I wanted to know at which pressure the lattice parameter b of Cd4Te2SeS (Pm) would come to 4.3335 Å, within 0.0050 Å. This was worked out with LDA calculations in CP2K. The only settings at which runs could be carried out were 0, 1, 2 and 4 GPa.

I started at 0 GPa, which gave 4.3706 Å.

At this point the value was too high. From physics, pressure usually shortens the lattice parameters. Following this, 1 GPa was run next and gave 4.3434 Å.

The direction was right but the step was too small. A run further on, at 2 GPa, gave 4.3186 Å.

Although the target of 4.3335 Å fell between the results of 1 GPa and 2 GPa, neither of these neighbouring settings came within the tolerance, so the search found no setting. The nearest result was 4.3434 Å, obtained with 1 GPa. Linear interpolation placed the target at roughly 1.4 GPa.